Calculations with DSH in VASP 6.6.1 were used to find the share of B replaced by Ga at which BN (P6_3/mmc) attains a gap between filled and empty levels of 4.8 eV, within 0.1 eV. The crystal structures had previously been relaxed with r2SCAN+rVV10. No settings other than 0, 3.12, 5.56 and 12.5 % can be used in the calculations.

At 0 %, the first calculation yielded 6.7 eV. With the first run placed at the end of the range and its value found to be too high, the settings on one side were excluded. The calculation at 3.12 % followed and gave 6.3 eV. By a linear estimate, the target is reached at about 14.8 %. The run at the nearest setting, 12.5 %, yielded 4.8 eV. As this falls within the tolerance, no further settings were examined.